# Tuning the minimum direct gap of SiC (P6_3mc) by biaxial strain in the (0001) plane

We want the biaxial strain in the (0001) plane at which SiC (P6_3mc) has a minimum direct gap of 3.309 eV, with a tolerance of 0.007 eV. Each run is a PBE+D2 calculation in Quantum ESPRESSO. The crystal structures were relaxed beforehand with a different method, PBE. Runs can be done at -3, -2, -1 and 0 %, and at no other setting.

The first run, at -3 %, gives 3.203 eV.

The result of the first run, made at the edge of the range of settings, was below the target. This leaves settings on one side only. Of these, -2 % is run next, with the result 3.265 eV.

The linear estimate from the last two runs is about -1.3 %. At -1 %, the nearest available setting, the result is 3.313 eV.

This is within the tolerance, so the search ends.